**Screening crystals of space group I-4m2 by band gap**

Which of 13 crystals of space group I-4m2 has a band gap of 1.66 eV, within 0.08 eV? We calculate the band gap one candidate at a time with AM05 in SIESTA 5.4.2. We start from the mean nearest-neighbour distance of the candidates, which earlier calculations provide and the following table shows.

```
candidate  mean nearest-neighbour distance (Å)
NbAlO4                                    1.94
InCuAg2                                   2.84
Al2B3Sb5                                  2.39
Si5Ge                                     2.37
TiSiO4                                    1.80
MgZn4O5                                   1.98
W4CS                                      2.19
Mg4AsNCl2                                 2.38
NaLu2AgO4                                 2.24
Zn4CdO5                                   2.00
NaLiLu2O4                                 2.23
Ga5AsN4                                   2.03
Ga2InN3                                   2.00
```

For crystals of space group I-4m2, earlier results link a larger mean nearest-neighbour distance mostly to a smaller band gap. We pick candidates with this in mind. Ga5AsN4 comes first. Its band gap is 0.00 eV. We need a smaller mean nearest-neighbour distance and take TiSiO4, with 1.80 Å. It returns 2.12 eV. Fitting a straight line to the last two results places the target at a mean nearest-neighbour distance of about 1.85 Å. NbAlO4, at 1.94 Å, is the closest of those left, and its result is 1.68 eV. The result satisfies the target 1.66 eV, so the search ends here. It takes three runs.